**Setting strain along [010] under uniaxial stress to reach a chosen band gap in TiSiO4 (C2/m)**

For TiSiO4 (C2/m), the question is which strain along [010] under uniaxial stress yields a band gap of 2.841 eV, within 0.008 eV. The answer is sought through SCAN calculations performed with VASP. The structures used here are those obtained from an earlier relaxation with r2SCAN. The admissible settings are limited to -1.5, 0, +1.5 and +3 %.

The run at 0 % returns 2.985 eV. Since the value is too high and the direction is not yet known, +1.5 % is tried next. The result is 2.909 eV.

On a linear estimate from the last two runs, about +2.8 % is required. The run at +3 %, closest to this, gives 2.842 eV. This meets the target within the tolerance. The search concludes after three runs.